Calculations with PBE+U in VASP 6.6.1 are made one candidate at a time, to find which of 14 crystals that contain oxygen has a volume per atom of 12.8 Å³, within 0.5 Å³. Already on hand for all candidates is the mean atomic mass, given below.

```
candidate	structure	mean atomic mass (u)
Mn2CrAsO7	Cm	32
Ca2MnP2O9	C2/c	24
Ba5CoPb3O12	Cm	74
MnAlNiO4	Imma	29
TaMn2RuO8	Imm2	43
Cs3CrCuO4	Amm2	64
BaNa2V2O7	Cmcm	33
LiV4Cr3O12	P1	28
CaNiB3O7	Cmme	20
Rb5Mn3O6	I-42d	49
K2Mn6O7	P4_2/mnm	35
MgCrB2O6	R-3	19
NaMnFeO4	Imma	28
Ba4Co6MoO16	Fmm2	46
```

Previous results offer a hint for crystals that contain oxygen: where the mean atomic mass is higher, the volume per atom is mostly larger too.

A calculation for Ba4Co6MoO16 opens the search and yields 18.4 Å³. Too high, then. Next is LiV4Cr3O12, whose mean atomic mass of 28 u is lower, and it yields 10.5 Å³. A linear estimate aims at a mean atomic mass of about 33 u, and BaNa2V2O7, at 33 u, is the nearest candidate remaining. It gives 12.4 Å³. This crystal fits, and the search ends here.